The question is which strain along [1-100] under uniaxial stress gives La2SO2 (P-3m1) a mean nearest-neighbour distance of 2.5223 Å, with a tolerance of 0.0020 Å. CHGNet 0.3.0 calculations in the chgnet package settle it. Only the settings -3, -2, -1 and 0 % are available for calculation, and no values in between can be run.

At 0 %, the first calculation gives 2.5484 Å. It is known that stretching a crystal usually moves its atoms apart. Because the current value is too high, the next run used −1 % and obtained 2.5341 Å. A linear estimate puts the target at roughly −1.8 %, so the next run is at −2 %, the closest setting. It gives 2.5216 Å. This is within the tolerance. The search is complete after three runs.